Selecting from crystals that contain titanium by shear modulus

The aim is to find which of 10 crystals that contain titanium has a shear modulus of 146 GPa, within 3 GPa. The shear modulus is calculated for one candidate at a time with PET-MAD-S 1.6 in UPET. The table lists the formation energy of each candidate, taken from earlier calculations.

```
candidate    structure  formation energy (eV/atom)
Ti3AlB2       P6_3/mmc                       −0.38
Ti2WGe6           C222                       −0.22
HfTi5CN5            Cm                       −1.85
Zr4HfTi3Si8         Pm                       −0.88
TiNbAl5Cu       P4/mmm                       −0.32
HfTiB2          Pmc2_1                       −0.88
TiP          rock salt                       −1.22
HfTiVN3           P3m1                       −1.70
TiWSi2            Pmm2                       −0.25
HfTiMo2N4         P2/m                       −1.11
```

The candidates are crystals that contain titanium. For such crystals that contain titanium, earlier results link a higher formation energy with a lower shear modulus in most cases. The choice relies on this link.

Starting with Zr4HfTi3Si8, the result is 92 GPa. To bring the value up, HfTiVN3 is calculated next, with a lower formation energy of −1.70 eV/atom. It yields 144 GPa. The value falls inside the tolerance. This is the crystal the search was for.